The task is to find the biaxial strain in the (0001) plane at which MnGeO3 (R3c) has a density of 5.695 g/cm³. A result within 0.010 g/cm³ counts. We use PBE in GPAW. Keep in mind that we cannot pick any setting we like. Runs exist for -3.6, -2.4, -1.2 and 0 % and nothing else.

We start at 0 %. The result is 5.615 g/cm³. Physics tells us that stretching a crystal usually lowers its density. The value is too low, so we step to -1.2 %. The result is 5.694 g/cm³. That is within the tolerance, so the search ends.